Selecting crystals of space group Pm by density

Which of 11 crystals of space group Pm has a density of 12.3 g/cm³, within 0.3 g/cm³? Candidates are calculated one after another with PET-OMat-S in UPET. Known values of mean atomic mass for all candidates are listed below.

| candidate | mean atomic mass (u) |
|---|---|
| Sn2CN4 | 44 |
| MnCoSb2As2 | 85 |
| Ti3VSi3Ge | 44 |
| Ta7NbC2N2 | 118 |
| Co3PdSi3Ge | 55 |
| Zr2TiPdSi4 | 56 |
| GaInAsP | 73 |
| GeSn2Pb | 129 |
| PtIrSi2 | 111 |
| AlIn3SbN3 | 67 |
| Ga4AsPN2 | 52 |

In earlier results for crystals of space group Pm, crystals whose mean atomic mass is higher mostly had a higher density. The search follows this rule within the family.

1. The first candidate is Co3PdSi3Ge, with a density of 7.1 g/cm³.
2. With the result too low, PtIrSi2 is chosen for its higher mean atomic mass of 111 u. It returns 12.3 g/cm³.

That value meets the target of 12.3 g/cm³, so this crystal is the one looked for.